Which of 10 crystals that contain selenium has a minimum direct gap of 1.08 eV, within 0.08 eV? Candidates are calculated one at a time with AM05 using VASP. The crystal structures were relaxed with PBE before these calculations. Each candidate has a known mean atomic mass. These values are listed here.

| candidate | mean atomic mass (u) |
|---|---|
| HfSe2 (P2_1/c) | 112.1 |
| Mg6SeS5 (P3m1) | 32.1 |
| Mg8SeS7 (P3m1) | 31.1 |
| LiInTeSe (P3m1) | 82.1 |
| LiYTeSe (P3m1) | 75.6 |
| Ag3PSe3 (R3c) | 84.5 |
| Ag3AsSe3 (R3c) | 90.8 |
| Ag3SbSe3 (R3c) | 97.5 |
| Ag3BiSe3 (R3c) | 109.9 |
| Pb3SeS2 (Imm2) | 127.4 |

The choice of candidate relies on earlier results for crystals that contain selenium. In those results, the minimum direct gap is mostly smaller where the mean atomic mass is higher.

1. First, LiYTeSe is calculated. It gives 1.83 eV.
2. The value exceeds the target. The search moves to a higher mean atomic mass. HfSe2 has 112.1 u and gives 0.90 eV.
3. The last two results, joined by a straight line, suggest a mean atomic mass of about 105.0 u. Ag3BiSe3 is nearest among those left, at 109.9 u. It gives 1.08 eV.

This crystal reaches 1.08 eV within the tolerance. The search stops here.